# Which biaxial strain in the (0001) plane gives Pb3Se2S (P-3m1) the minimum direct gap we want?

I want the minimum direct gap of Pb3Se2S (P-3m1) to come to 0.596 eV, within 0.005 eV, and I search for the biaxial strain in the (0001) plane that achieves this with rSCAN calculations in GPAW. All calculations start from structures relaxed with another method, r2SCAN. I can only run the calculations at -1.5, -0.75, 0, +0.75 and +1.5 %, so the answer must be picked from these settings.

I start at 0 % and get 0.607 eV. Too high, but from one point I do not know which way to move. A second run at +0.75 % gives 0.617 eV. The linear estimate from the last two runs is about -0.82 %. I use -0.75 %, the nearest available setting, which gives 0.580 eV. I have to stop without a setting that fits. -0.75 % and 0 % sit next to each other and bracket 0.596 eV, but each result is outside the tolerance. Of the two, 0 % comes closest at 0.607 eV. On a straight line between them, the target would be met at about -0.31 %.

For reference, I collect every run from the steps above in the following table, in the order in which they were made.

```
strain (%)  minimum direct gap (eV)
0                             0.607
0.75                          0.617
-0.75                         0.580
```